Target: a minimum direct gap of 2.74 eV for Zn2AlGa3O8 (R-3m), with a tolerance of 0.02 eV. The setting to vary is the biaxial strain in the (0001) plane, and the calculations use PBE in CP2K 2026.2. The crystal structures had been relaxed with PBEsol before these calculations. We can only run the calculations at -0.75, 0, +0.75 and +1.5 %.

First setting: 0 %. Result: 3.00 eV.

Too high so far. To learn which way to move, we add a run at +1.5 %, which gives 2.74 eV. The result matches the target within the tolerance, so we stop here.